I look among 10 crystals of space group P-6m2 for one with a basal-plane thermal expansion coefficient at 300 K of 2.6 ×10⁻⁶/K, to within 0.6 ×10⁻⁶/K. Each candidate is calculated in turn with PBEsol in Quantum ESPRESSO.

Earlier calculations give the following bulk modulus for the candidates:

```
candidate,bulk modulus (GPa)
LaYO3,106.51
TiNbC2,231.61
TiVC2,232.46
BaLiAs,37.44
SiC,200.02
LaScO3,116.46
BaAgAs,52.87
BaScGeH,49.88
Al3Rh,111.41
SiGe,81.57
```

For crystals of space group P-6m2, earlier results suggest that the basal-plane thermal expansion coefficient at 300 K is mostly smaller where the bulk modulus is higher. I pick candidates on that basis.

1. I begin with BaScGeH and get 5.0 ×10⁻⁶/K.
2. Since the value is too high, I pick SiGe, whose bulk modulus is higher at 81.57 GPa. Result: 3.6 ×10⁻⁶/K.
3. The linear estimate from the last two results is a bulk modulus of roughly 104.21 GPa. The closest remaining candidate is LaYO3, at 106.51 GPa. Result: 7.2 ×10⁻⁶/K.
4. Against the rule of thumb, LaYO3 takes me further from the target. The bulk modulus alone does not decide it, and I go on. Since the value is too high, I pick SiC, whose bulk modulus is higher at 200.02 GPa. Result: 2.2 ×10⁻⁶/K.

It matches 2.6 ×10⁻⁶/K within the tolerance, so this is the crystal I wanted.